**Searching crystals that contain niobium for a target mean nearest-neighbour distance**

Which of 14 crystals that contain niobium had a mean nearest-neighbour distance of 2.81 Å, within 0.03 Å? To find out, we calculated the mean nearest-neighbour distance of one candidate at a time, using LAK in VASP. To guide the search, we used the mean atomic mass, which was already known for all candidates. The table below gives it.

| candidate | mean atomic mass (u) |
|---|---|
| TaNb2VN4 (Pmm2) | 59 |
| TaNb2N3 (I4/mmm) | 68 |
| NbCr2WN2 (P4mm) | 68 |
| NaSrHfNbO6 (F-43m) | 48 |
| KNbO3 (R3m) | 36 |
| TaNb3C4 (Pm-3m) | 63 |
| Nb6C5 (C2/m) | 56 |
| NbVCN (Pm) | 42 |
| Zr2HfNbSi4 (Pmm2) | 71 |
| NbAl3 (I4/mmm) | 43 |
| NbC (rock salt) | 52 |
| NbPO5 (C2/c) | 29 |
| NbMo (CsCl type) | 94 |
| Nb3Ge (Pm-3n) | 88 |

Our choice was guided by earlier results for crystals that contain niobium. In those, a higher mean atomic mass had mostly come with a larger mean nearest-neighbour distance.

Our first calculation was for NbAl3, which gave 2.73 Å. We were below the target. Following the rule of thumb, we tried NaSrHfNbO6, whose mean atomic mass of 48 u is higher. The result was 2.19 Å. Against the rule of thumb, NaSrHfNbO6 took us further from the target. This showed that the mean atomic mass alone did not decide the result, and the search went on. We were below the target. Following the rule of thumb, we tried Nb3Ge, whose mean atomic mass of 88 u is higher. The result was 2.70 Å. The result was below the target. We therefore picked NbMo, with a higher mean atomic mass of 94 u, and got 2.83 Å. This crystal met the target of 2.81 Å within the tolerance, so we stopped.